The search covers 12 crystals of two elements. The goal is a mean nearest-neighbour distance of 2.1837 Å, within 0.0300 Å. One by one, candidates get a PET-OMat-S calculation in UPET.

One property is known from the start: the mean atomic mass. The table lists it for every candidate.

| candidate | mean atomic mass (u) |
|---|---|
| TaP (P-62m) | 106 |
| Ag2Cl (CdI2 type) | 84 |
| BiSb (P2_1/m) | 165 |
| NiGe (P2_13) | 66 |
| Ge7Sn5 (R3) | 92 |
| Al3Ag (P-6m2) | 47 |
| Si5C (I-4m2) | 25 |
| SiC (R-3m) | 20 |
| CuMo (P4/nmm) | 80 |
| FeCo3 (C2/m) | 58 |
| Fe7Ni (Cmmm) | 56 |
| Ni2P (Pnma) | 49 |

Earlier results give a useful hint, at least for crystals of two elements. The mean atomic masses and mean nearest-neighbour distances mostly move together. So a candidate with a higher mean atomic mass likely has a larger mean nearest-neighbour distance.

NiGe comes first. It gives 2.4637 Å. Too high. Si5C has a lower mean atomic mass, namely 25 u, so it comes next. It gives 2.1752 Å. The result is within the tolerance of the target value. This crystal is the answer.